In this search, the setting that changes is the pressure, and the goal is an entropy at 298 K of 29.85 J/(K·mol of atoms) for Ga2CdS4 (I-4), within 0.08 J/(K·mol of atoms). All runs use PBEsol in VASP. It helps to keep in mind that the calculations cover just 0, 1.5, 3 and 6 GPa, and nothing beyond these settings.

The search opens at 0 GPa, with a result of 30.49 J/(K·mol of atoms). The first run already used a setting at one end of the available range, and its result came out too high. That leaves only settings on one side to try, so the next run uses 1.5 GPa. It gives 30.06 J/(K·mol of atoms). Continuing in the same direction, to 3 GPa, gives 29.68 J/(K·mol of atoms), since the previous step had not gone far enough. No available setting hits the target. The neighbouring settings 1.5 GPa and 3 GPa bracket 29.85 J/(K·mol of atoms), yet both results miss it by more than the tolerance allows. The nearest is 3 GPa, which gives 29.68 J/(K·mol of atoms), and a linear estimate between them places the target at roughly 2.3 GPa.